The biaxial strain in its plane is varied until the film height of VSnSe4 (single layer) comes to 3.18 Å, within 0.01 Å. The runs use PBEsol in VASP. A run can be set up at -1.6, -0.8, 0, +0.8 and +1.6 %, but not at any other setting.

The first run, at +1.6 %, gives 3.07 Å. An end setting was tried first, and the value it gave lies below the target. The remaining candidates are therefore all on one side. +0.8 % is next and yields 3.09 Å. That step went the right way, though not far enough. A run at 0 %, further in the same direction, gives 3.12 Å. Drawing a straight line through the last two results puts the target near -1.60 %. The next run is at -1.6 %, the nearest setting available, and gives 3.18 Å. This result is close enough to the target, so no further run is needed.